**Which of the crystals of two elements has the target band gap?**

This search covers 11 crystals of two elements. The goal is a band gap of 1.0 eV within 0.2 eV, and we calculate candidates one at a time using mBJ in VASP. The geometries come from an earlier relaxation with PBE.

Below is the mean atomic mass for all candidates, known before the search starts.

| candidate | mean atomic mass (u) |
|---|---|
| Si3Sn (P3) | 50.74 |
| InN (zinc blende) | 64.41 |
| MgO (wurtzite) | 20.15 |
| MgS (wurtzite) | 28.18 |
| Si3Sn (R3m) | 50.74 |
| ZnSe (zinc blende) | 72.18 |
| MgC2 (I4/mmm) | 16.11 |
| Si3P4 (P6_3/m) | 29.74 |
| SnO2 (I4/m) | 50.24 |
| TiO2 (I4_1/amd) | 26.62 |
| Si3Ge (Cmcm) | 39.22 |

For crystals of two elements, earlier calculations suggest that the mean atomic mass and the band gap tend to move in opposite directions: a higher mean atomic mass mostly means a smaller band gap. That guides which candidate to try. We start with InN, which gives a band gap of 0.5 eV. Below the target. Si3Sn (P3) has a lower mean atomic mass, 50.74 u, and gives 0.9 eV. So this is the one, and no further candidates need checking.